For SiC (wurtzite), the thickness of a hydrogen-capped film with (10-10) faces giving a minimum direct gap of 3.674 eV, with a tolerance of 0.010 eV, was searched for. The calculations were carried out at the r2SCAN level using GPAW. The accessible settings are restricted to 8, 10.7, 13.3 and 16 Å, and no runs are possible at any other value.

The search was started at 13.3 Å. The result was 3.434 eV. With the value below the target and only one run available, a second point was required. At 10.7 Å, 3.517 eV was obtained. As the last step fell short in the correct direction, the next run was performed at 8 Å. It gave 3.675 eV. The tolerance is met, and the search is concluded with three runs in total.